## Crystals of space group Fm-3m screened by effective electron mass

The aim was to find which of 12 crystals of space group Fm-3m had an effective electron mass of 0.302 mₑ, within 0.010 mₑ. The effective electron mass was calculated with r2SCAN in VASP, one candidate at a time.

The band gap of each candidate was known from earlier calculations and is listed in the table below.

\begin{tabular}{lr}
\hline
candidate & band gap (eV) \\
\hline
Cs2SnCl6 & 3.208 \\
Sr2ZnWO6 & 3.259 \\
BaCaZr2O6 & 3.793 \\
LuYF6 & 6.933 \\
RbIn2MoF6 & 0.616 \\
Rb2LiSbI6 & 1.976 \\
Rb2NaAlF6 & 8.198 \\
CsGaCl3 & 2.028 \\
Rb2SiF6 & 8.321 \\
Cs2InAgCl6 & 1.565 \\
Na3AlF6 & 7.106 \\
K2NbBiO6 & 0.718 \\
\hline
\end{tabular}

For crystals of space group Fm-3m, earlier results showed that the effective electron mass was mostly larger where the band gap was larger. The search made use of this.

1. The first candidate was BaCaZr2O6, with an effective electron mass of 0.522 mₑ.
2. The result exceeded the target, and CsGaCl3, whose band gap was 2.028 eV, was chosen for its smaller band gap. It gave 0.355 mₑ.
3. A linear estimate from the last two results placed the target near a band gap of 1.468 eV. The closest remaining candidate was Cs2InAgCl6, at 1.565 eV, which gave 0.297 mₑ.

The result matched the target of 0.302 mₑ within the tolerance, so this crystal was the one sought.